We have 12 crystals of space group Cm that contain selenium and want one whose longitudinal speed of sound is 4.7 km/s, give or take 0.1 km/s. We calculate the longitudinal speed of sound for one candidate after another with MACE-MPA-0 in MACE. The table gives the mean atomic mass of each candidate, which we know from the start:

| candidate | mean atomic mass (u) |
|---|---|
| Cu2HgSnSe3S | 89 |
| CaMg5Se6 | 53 |
| Cd6TeSe4S | 96 |
| Zr2Ti2SeS7 | 48 |
| AlGa2InSe6 | 76 |
| ZnPb2Se2S | 112 |
| Zn5SeS4 | 53 |
| Cu4Hg2GePbSe2S6 | 80 |
| Li2GeSe3 | 54 |
| MgZn2Te2Se | 82 |
| Zn3CdHg2Se3S3 | 87 |
| Zn2CdTe2Se | 96 |

Among crystals of space group Cm that contain selenium, a higher mean atomic mass mostly goes with a lower longitudinal speed of sound, judging by earlier results. That guides our choice here.

1. We start with Cu2HgSnSe3S, and its longitudinal speed of sound comes out at 3.5 km/s.
2. That is too low, so we pick a crystal with a lower mean atomic mass: Li2GeSe3, at 54 u, which gives 3.0 km/s.
3. That goes against the rule of thumb: Li2GeSe3 takes us away from the target. Clearly mean atomic mass isn't the whole story, so we continue. Since we're below the target, we try Zr2Ti2SeS7, with its lower mean atomic mass of 48 u. It gives 4.7 km/s.

This crystal fits 4.7 km/s, and the search ends here after three runs.